### A target density among crystals of space group I4/mmm

The question: which of 13 crystals of space group I4/mmm has a density of 9.1 g/cm³, within 0.4 g/cm³? The density is calculated with PBE in VASP 6.6.1, one candidate at a time. The mean atomic mass is available for all candidates:

```
candidate  mean atomic mass (u)
BeGa2C2                    34.5
In2B                       80.1
PbO3                       63.8
Ta2Bi2O                   159.2
K3Sc                       40.6
Al4As                      36.6
TaC2                       68.3
Mg3Cl                      27.1
TaSi5B2                    42.9
HoAuF4                     73.0
Co2Te                      81.8
TaNi3                      89.3
Be2Au2Ru                  102.6
```

Among crystals of space group I4/mmm, a higher mean atomic mass mostly goes with a higher density. Earlier results show this. It guides which candidate to try next.

The search begins with BeGa2C2, which gives 5.0 g/cm³.

Too low. The next choice is HoAuF4, whose mean atomic mass is higher, at 73.0 u. Its result is 7.5 g/cm³.

Drawing a straight line through the last two results gives about 97.6 u for the mean atomic mass. Of those left, Be2Au2Ru (102.6 u) is nearest: 12.5 g/cm³.

Linear estimate from the last two results: mean atomic mass about 82.5 u. Closest remaining candidate Co2Te (81.8 u) gives 9.3 g/cm³.

That crystal meets the target of 9.1 g/cm³. The search ends after four runs.